Which of 10 crystals that contain vanadium has a formation energy of -0.476 eV/atom, within 0.030 eV/atom? To answer this, the formation energy is computed for each candidate in turn, with PET-OMAD-S in UPET 0.3.1.

The table below lists the mean nearest-neighbour distance of each candidate as obtained in earlier calculations.

```
candidate            mean nearest-neighbour distance (Å)
Hf2TaVC2 (Cm)                                     2.1443
TaV2MoCN3 (P3m1)                                  2.0964
TiVGe2 (Pmm2)                                     2.6161
TaNbVC2 (R3m)                                     2.1269
Ta2Nb2VN5 (C2/m)                                  2.1343
YVAl6 (Cmmm)                                      2.7350
ZrTi2VSi2Ge2 (Pmmm)                               2.5785
Ta4VC5 (R-3m)                                     2.1774
VRh8 (I4/mmm)                                     2.6160
YV6Sn6 (P6/mmm)                                   2.7713
```

For crystals that contain vanadium, a larger mean nearest-neighbour distance has in earlier results usually been accompanied by a higher formation energy. The next candidate was selected accordingly.

1. Starting with TaV2MoCN3, the calculated value is -0.880 eV/atom.
2. Since the result is too low, VRh8 is chosen next for its larger mean nearest-neighbour distance of 2.6160 Å. Its calculated value is -0.180 eV/atom.
3. To lower the result, a candidate with a smaller mean nearest-neighbour distance is selected: Ta4VC5 (2.1774 Å), giving -0.641 eV/atom.
4. To raise the result, a candidate with a larger mean nearest-neighbour distance is selected: ZrTi2VSi2Ge2 (2.5785 Å), giving -0.484 eV/atom.

As the result lies within the tolerance, the search ended with this crystal.